The aim is to identify which of 12 films with (010) faces has an ionisation energy of 5.70 eV, within 0.10 eV. The ionisation energy is calculated for one candidate at a time, using r2SCAN+rVV10 in the unnamed code. All calculations were performed on structures that had been relaxed beforehand with r2SCAN.

For all candidates, the band gap has already been calculated. The values are collected below.

| candidate | crystal structure | film | band gap (eV) |
|---|---|---|---|
| Cu2GeSe3(010) | Cc | 11.9 Å | 0.3 |
| LiCoF4(010) | P2_1/c | 4.8 Å | 1.2 |
| Al2Ga2AsP3(010) | Cm | 9.8 Å | 1.2 |
| PbSO3(010) | P2_1/m | 5.3 Å | 3.8 |
| ZnCd2Hg3Te3S3(010) | Cm | 6.5 Å | 1.2 |
| CrIn2TeO8(010) | Cmmm | 3.4 Å | 0.3 |
| GaIn3P4(010) | Cm | 4.1 Å | 2.1 |
| Cd2Hg3Te3Se2(010) | Cm | 9.2 Å | 1.2 |
| TaVO5(010) | P2_1/m | 3.7 Å | 2.3 |
| SnPb4Te2S3(010) | I4mm | 12.5 Å | 0.6 |
| AlGaO3(010) | Cc | 11.2 Å | 3.6 |
| CdPbAsP(010) | Cc | 12.9 Å | 0.4 |

Previous calculations on films with (010) faces show a tendency for the ionisation energy to be higher when the band gap is larger. This tendency informs the choice of the next candidate.

For Cd2Hg3Te3Se2(010), the first crystal considered, the calculation gives 5.46 eV.

As the result is too low, a candidate with a larger band gap is taken next. For GaIn3P4(010) (2.1 eV), the calculation gives 5.67 eV.

This crystal meets the criterion, and no further candidates need to be examined.